The question for Ta2O5 (Cmmm) is at which pressure its volume per atom reaches 14.434 Å³, within 0.020 Å³. I am answering it with vdW-DF2 calculations in SIESTA 5.4.2. I have set up calculations at 0, 1.5, 3, 4.5 and 6 GPa only. Settings between these values are not possible.

I started at 0 GPa, which gives 14.549 Å³. The value so far was too high. Since pressure lowers the volume per atom, I moved to 1.5 GPa, on the side this points to, and obtained 14.446 Å³. This meets the target within the tolerance, so I concluded the search after two runs.